### Searching crystals of space group P-6m2 that contain chlorine for a chosen formation energy

The search covers 8 crystals of space group P-6m2 that contain chlorine. Its aim is a formation energy of -0.96 eV/atom, within 0.04 eV/atom. Each step is one calculation with PBE+D3(BJ) in the unnamed code.

Already known for all candidates is the mean atomic mass. It appears in the table.

\begin{tabular}{lr}
\hline
candidate & mean atomic mass (u) \\
\hline
LiNbNCl & 37.3 \\
NbPCl & 53.1 \\
Li2TaNbN2Cl2 & 48.3 \\
Li2TaNbP2Cl2 & 52.6 \\
ReMoP2Cl2 & 69.2 \\
TaWAs2Cl2 & 97.6 \\
TaMoN2Cl2 & 62.6 \\
Li2TaNbAs2Cl2 & 63.6 \\
\hline
\end{tabular}

This search draws on earlier results for crystals of space group P-6m2 that contain chlorine. In those, the formation energy was mostly higher when the mean atomic mass was higher. The next candidate is chosen accordingly. For Li2TaNbAs2Cl2, the first candidate, the formation energy is -0.58 eV/atom. The target is lower. Hence Li2TaNbN2Cl2 is tried, whose mean atomic mass is lower at 48.3 u. Its value is -0.96 eV/atom. With -0.96 eV/atom, Li2TaNbN2Cl2 lies within the tolerance. The search is complete after two runs.